The question is which of 12 crystals that contain zinc has a minimum direct gap of 2.520 eV, within 0.100 eV. The minimum direct gap is calculated for one candidate at a time with HSE06 in the unnamed plane-wave code. All structures had been relaxed beforehand, with r2SCAN.

The table below gives the known mean atomic mass of every candidate.

<table>
<tr><th>candidate</th><th>structure</th><th>mean atomic mass (u)</th></tr>
<tr><td>Mg3ZnTe4</td><td>P-43m</td><td>81.09</td></tr>
<tr><td>ZnGaAgSe3</td><td>Cm</td><td>79.98</td></tr>
<tr><td>Zn2CdTe2Se</td><td>Cm</td><td>96.22</td></tr>
<tr><td>SrZn2O3</td><td>Immm</td><td>44.40</td></tr>
<tr><td>ZnSb</td><td>Pbca</td><td>93.57</td></tr>
<tr><td>MgZnCd2O4</td><td>P3m1</td><td>47.31</td></tr>
<tr><td>ZnO</td><td>P4_2/mnm</td><td>40.69</td></tr>
<tr><td>Cu2ZnSnS4</td><td>I-42m</td><td>54.93</td></tr>
<tr><td>Zn5Se4S</td><td>R3m</td><td>67.48</td></tr>
<tr><td>ZnHg2TeS2</td><td>Imm2</td><td>109.71</td></tr>
<tr><td>Zn2GaIn3O8</td><td>R-3m</td><td>48.07</td></tr>
<tr><td>ZnS</td><td>P6_3mc</td><td>48.72</td></tr>
</table>

For crystals that contain zinc, earlier results indicate that the minimum direct gap is mostly smaller when the mean atomic mass is higher. This trend was applied when selecting candidates. The first candidate is Cu2ZnSnS4, for which 1.163 eV is obtained. The result is below the target. ZnO, whose mean atomic mass is lower (40.69 u), is calculated next, and 2.531 eV is obtained. Since the result lies within the tolerance of the target, the search among the crystals is ended here, after two runs.